In this part we want to find the share of Sn replaced by Ti at which the lattice parameter c of GeSn3O8 (C2/m) reaches 4.7064 Å, within 0.0080 Å. To answer this we ran calculations with PBEsol in VASP 6.6.1. Our choice was restricted to the settings we could actually run, which were 0, 33.3, 66.7 and 100 %.

The run at 66.7 % comes out at 4.6003 Å.

This is too low, and one run cannot tell us which way to go, so we tried 100 % next. It gives 4.5526 Å.

That step made things worse, so we turned around and ran 0 %, which gives 4.7103 Å.

This meets the target of 4.7064 Å within the tolerance, which ends the search.

To hit 4.7064 Å exactly, interpolation between the runs suggests a setting of about 2.4 %.